For GaP (wurtzite), the biaxial strain in the (0001) plane giving a strain normal to the plane of 0.52 % (within 0.05 %) is determined by PET-OMat-S calculations in UPET. Results can be obtained for -1.5, -0.75, +0.75 and +1.5 %, but not for intermediate or other settings.

At +0.75 %, the first run yields -0.27 %. The value so far is too low. Since a crystal that is stretched in a plane usually gets thinner across it, the next setting is -1.5 %, which gives 0.53 %.

This satisfies the target within tolerance, and the search ends. Interpolation between the runs places exactly 0.52 % at about -1.472 %.